Finding the biaxial strain in the (0001) plane that gives WSe2 (P6_3/mmc) a desired volume per atom

Here the question is at which biaxial strain in the (0001) plane the volume per atom of WSe2 (P6_3/mmc) comes to 19.11 Å³ (within 0.06 Å³). Calculations with PBE+D3(BJ) in VASP 6.6.1 provide the answer. Runs are available at -3.6, -2.4, -1.2 and 0 % and at no other settings.

Our first calculation was done at 0 %. It yields 19.87 Å³.

The value so far is too high. Since stretching a crystal usually gives it more volume, the next run moved to -1.2 %, which gave 19.49 Å³.

From a straight line through the last pair of results, the target should be reached near -2.4 %. The nearest setting available to us is -2.4 %, and it yields 19.11 Å³.

The result falls within the tolerance, so this setting is the one we keep.